# The electron affinity of films that contain aluminium: selection of a crystal with the wanted value

The electron affinity is calculated with HSE06@PBE in GPAW for one candidate at a time, until one of 11 films that contain aluminium gives 3.513 eV within 0.050 eV. The calculations were based on structures previously relaxed with r2SCAN. The band gap of each candidate is known from earlier calculations and is listed below.

```
candidate         crystal structure    film  band gap (eV)
GaAlAs2(11-20)                  R3m  12.2 Å           1.60
AlInSbP(11-20)                 P3m1   8.5 Å           1.85
Al2InP3(100)                   Imm2   5.9 Å           1.27
Al2SbP(11-20)                  P3m1  18.4 Å           1.29
AlGaBAs3(11-20)                P3m1   7.7 Å           1.44
AlGaAsP(010)                     Cm   5.9 Å           1.08
AlGa4P5(100)                   Imm2   3.9 Å           2.75
Al2PN(010)                       Cm  15.6 Å           3.19
AlGa2AsP2(11-20)               P3m1   3.9 Å           2.68
AlIn2P3(010)                     Cc   7.0 Å           2.25
InAlN2(010)                  Pna2_1  10.0 Å           2.37
```

The choice is guided by a trend seen in earlier results for films that contain aluminium: as the band gap rises, the electron affinity mostly falls.

1. The first candidate is GaAlAs2(11-20), with an electron affinity of 3.884 eV.
2. This is too high, so a crystal with a larger band gap is taken next: AlIn2P3(010), with 2.25 eV. It gives 3.543 eV.

This matches 3.513 eV within the tolerance, so the search is concluded with this crystal.